Search among crystals that contain chlorine for a target minimum direct gap

Among 8 crystals that contain chlorine, one with a minimum direct gap of 3.43 eV within 0.20 eV is sought. PBE calculations in GPAW treat one candidate at a time. Structures used here come from an earlier relaxation with PBEsol. The mean atomic mass is already known for each candidate:

\begin{tabular}{lrr}
\hline
candidate & structure & mean atomic mass (u) \\
\hline
Ag5Br2Cl3 & Immm & 80.55 \\
Li2ClF & P4/mmm & 17.08 \\
Cs2TiBr2Cl4 & Imm2 & 68.37 \\
Cs2Pb2I3Cl3 & P-4m2 & 116.73 \\
Cs3KIBrCl2 & P4/mmm & 89.44 \\
Cs2SnPbBr5Cl & Amm2 & 102.67 \\
Zn2NCl & Pna2\_1 & 45.05 \\
RbKCl2 & R-3m & 48.87 \\
\hline
\end{tabular}

The candidates are crystals that contain chlorine. Earlier results for crystals that contain chlorine indicate that a higher mean atomic mass mostly comes with a smaller minimum direct gap, and this guides which candidate is tried.

Starting with Cs2SnPbBr5Cl, the calculated minimum direct gap is 0.84 eV.

The next candidate, Cs2TiBr2Cl4, has a lower mean atomic mass of 68.37 u and gives 1.70 eV.

This is too low, so a crystal with a lower mean atomic mass is next: Zn2NCl, with 45.05 u. It gives 2.18 eV.

Below target, so a lower mean atomic mass is needed. Li2ClF, at 17.08 u, gives 6.55 eV.

The search did not find the wanted crystal. Its mean atomic mass should fall between 17.08 u and 45.05 u, going by the rule followed and the results from four runs. No candidate left untried lies in that interval. The closest result was for Zn2NCl, with 2.18 eV.